The target is a minimum direct gap of 0.79 eV for LiNbSO2 (Cc), with a tolerance of 0.01 eV, and the setting to be varied is the biaxial strain in the (001) plane. The calculations are done with PBEsol in VASP 6.6.1. Only the settings 0, +0.75, +1.5 and +2.25 % are available for the runs.

The search begins at +0.75 %, where the result is 0.89 eV. With the value above the target and only one run available, it is not clear in which direction to proceed, so the setting is tried at 0 % as well. This gives 0.92 eV. Since the last step led away from the target, the setting is moved to the opposite side, to +1.5 %, and gives 0.85 eV. The last two runs define a straight line that crosses the target at about +2.79 %. Of the available settings, +2.25 % is closest, and it yields 0.80 eV. With this result the target of 0.79 eV is met within the tolerance, and the search ends.